Pressure required for a given volume per atom of BaSrHf2O6 (Imm2)

The task is to determine the pressure at which the volume per atom of BaSrHf2O6 (Imm2) reaches 12.652 Å³, within 0.070 Å³. This is addressed by calculations with PBEsol in the unnamed code. Only the following settings can be evaluated: 0, 5, 10 and 20 GPa.

The first run, at 5 GPa, gives 13.548 Å³. At this stage the result is too high. It is known that pressure lowers the volume per atom. The search therefore moves to 20 GPa, where the value is 12.623 Å³. This meets the tolerance, and the search is complete after two runs.